## Searching crystals of space group R-3c for a target elastic constant C12

The task is to pick out, from 10 crystals of space group R-3c, one with an elastic constant C12 of 158.3 GPa within 3.0 GPa. The candidates are calculated singly with PBEsol in VASP.

From previous calculations we know the formation energy for every candidate. Here they are:

| candidate | formation energy (eV/atom) |
|---|---|
| In2S3 | -0.574 |
| ScBO3 | -3.110 |
| Al2S3 | -1.101 |
| Ga2S3 | -0.569 |
| Al2O3 | -3.149 |
| InBO3 | -2.134 |
| SeO3 | -0.321 |
| ZrHgS3 | -0.903 |
| LaAlO3 | -3.454 |
| ZnGeO3 | -1.438 |

Earlier results for crystals of space group R-3c show that those with a higher formation energy mostly have a lower elastic constant C12. We use this to guide the choice. The first candidate is ZrHgS3, and it gives 84.8 GPa. The value is too low, so we went for InBO3, which has a lower formation energy of -2.134 eV/atom. It gives 139.6 GPa. That is too low, so we moved to a crystal with a lower formation energy: ScBO3, at -3.110 eV/atom. It gives 136.9 GPa. With ScBO3, the value went the wrong way. So the formation energy is only part of the picture, and we continue. Since we fell short, the next candidate is LaAlO3, whose formation energy is lower at -3.454 eV/atom. It comes out at 179.6 GPa. From the last two points, a straight line suggests a formation energy of about -3.282 eV/atom. We picked Al2O3, the closest remaining candidate at -3.149 eV/atom, and got 156.7 GPa. This crystal meets the target of 158.3 GPa, which completes the search.